Picking a crystal from crystals of space group P1 to match a set formation energy

I search 13 crystals of space group P1 for a formation energy of -1.09 eV/atom, allowing 0.10 eV/atom. One candidate at a time, I compute the formation energy with PBEsol in VASP 6.6.1. I start from the mean nearest-neighbour distances found in earlier calculations, listed here for each candidate.

\begin{tabular}{lr}
\hline
candidate & mean nearest-neighbour distance (Å) \\
\hline
SiGe10Pb & 2.494 \\
ZnCd3SeS3 & 2.437 \\
TiSiGe2N4O2 & 1.740 \\
Na6Li2HfO6 & 2.099 \\
Ga6Sb2As3P & 2.444 \\
Pd4Te3SeS4 & 2.366 \\
Al4Cu4TeSe3S4 & 2.330 \\
LuScSiGeO7 & 1.766 \\
La8Se3S5O4 & 2.593 \\
In2SbAs & 2.683 \\
K3NaH4S4 & 1.917 \\
MgZnSiGeN4 & 1.847 \\
Te5Se & 2.801 \\
\hline
\end{tabular}

In earlier results for crystals of space group P1, the formation energy is mostly higher when the mean nearest-neighbour distance is larger. This tells me which candidate to try.

1. I start with ZnCd3SeS3, whose formation energy comes out as -0.63 eV/atom.
2. The result is above the target. Next I try Al4Cu4TeSe3S4, whose mean nearest-neighbour distance is smaller (2.330 Å), and obtain -0.66 eV/atom.
3. To bring the value down I need a smaller mean nearest-neighbour distance, so I calculate Na6Li2HfO6 (2.099 Å) and find -1.91 eV/atom.

Result of the search: none. With the rule I applied and the values obtained in three runs, the wanted mean nearest-neighbour distance should be between 2.099 Å and 2.330 Å. I checked the untried candidates, and none of them has a mean nearest-neighbour distance in that range. The nearest of the computed results belongs to Al4Cu4TeSe3S4, at -0.66 eV/atom.